### Finding the pressure at which CoAgO2 (P4/mmm) reaches a given density of states near the Fermi level

The task is to determine at which pressure the density of states near the Fermi level of CoAgO2 (P4/mmm) comes to 1.027 states/eV per atom within 0.008 states/eV per atom. Each run is a PBE calculation in VASP. The setting cannot be varied freely here, because results can be obtained at 0, 4, 8 and 16 GPa and at no other values.

The first run, at 0 GPa, gives 0.913 states/eV per atom. The first run sat at the very edge of the available settings, and its value came out too low. That leaves only one direction in which to move, so the next run uses 8 GPa. The result is 1.024 states/eV per atom. This falls within the tolerance, and with it the search ends after two runs in all.